# Selecting from crystals of space group Fddd by volume per atom

Which of 13 crystals of space group Fddd has a volume per atom within 0.60 Å³ of 22.17 Å³? Candidates are calculated one by one with r2SCAN in the unnamed plane-wave code.

The candidates and their known mean atomic mass are as follows.

```
candidate   mean atomic mass (u)
HfSi2                      78.22
Ag2SeO4                    51.24
Ag2SO4                     44.54
NaH2N                       9.75
Ga2Ru                      80.17
LiAuTe                    110.50
NbSn2                     110.11
K2Ag2GeSe4                 75.83
LiAuO                      73.30
Nb                         92.91
Al2Ru                      51.68
VSi2                       35.70
LiAuS                      78.66
```

Earlier results for crystals of space group Fddd show that those with a higher mean atomic mass mostly have a larger volume per atom. This guides the choice of the next candidate.

Starting with HfSi2, the result is 15.97 Å³.

The result is too low, so the next candidate has a higher mean atomic mass: NbSn2, at 110.11 u. It gives 22.52 Å³.

This is within the tolerance. The search ends after two runs with this crystal.